**Searching crystals that contain calcium for a chosen volume per atom**

Among 12 crystals that contain calcium, we search for one with a volume per atom of 27.00 Å³, within 0.60 Å³, calculating each candidate in turn with r2SCAN in the unnamed plane-wave code. For each candidate, the table lists the mean atomic mass, which is known beforehand.

| candidate | mean atomic mass (u) |
|---|---|
| CaCuN (P6_3/mmc) | 39.2 |
| Ca2ZrSnO6 (I4/m) | 38.6 |
| CaAlGaSe4 (I-4) | 64.7 |
| Ca3Pb (Cu3Au type) | 81.9 |
| Ca2TiSnO6 (Pmm2) | 34.3 |
| Ca3NbAs2C (P-6m2) | 53.6 |
| Ca2LaTaO6 (C2/m) | 49.6 |
| CaAlNO (Pmc2_1) | 24.3 |
| CaCdPF (P4/nmm) | 50.6 |
| CaCuAuSn2 (Cm) | 107.6 |
| Ca4LiB3N6 (Im-3m) | 20.3 |
| CaCo2O4 (spinel) | 31.7 |

For crystals that contain calcium, earlier results link the two properties: where the mean atomic mass is higher, the volume per atom is mostly larger too. That pattern steers the search. CaAlNO goes first, with a volume per atom of 13.31 Å³. Too low. We turn to CaAlGaSe4, whose mean atomic mass is higher at 64.7 u, and obtain 26.89 Å³. This crystal fits the target, and the search finishes after two runs.